Tuning the volume per atom of Fe5Co3 (C2/m) by biaxial strain in the (001) plane

At which biaxial strain in the (001) plane does the volume per atom of Fe5Co3 (C2/m) reach 11.20 Å³, within 0.03 Å³? We answered this with calculations using MEAM in LAMMPS 22 Jul 2025. Calculations are available only at -2.4, -1.2, 0, +1.2 and +2.4 %, so the answer is limited to these settings.

Starting at 0 %, we obtain 11.51 Å³. It is known that stretching a crystal usually gives it more volume. As the value so far is too high, the search turned to -1.2 %, where the result was 11.36 Å³. The last two runs, joined by a straight line, suggest roughly -2.5 %, and the nearest setting we could use, -2.4 %, yields 11.22 Å³. With this the target of 11.20 Å³ is met within the tolerance, and the search is complete.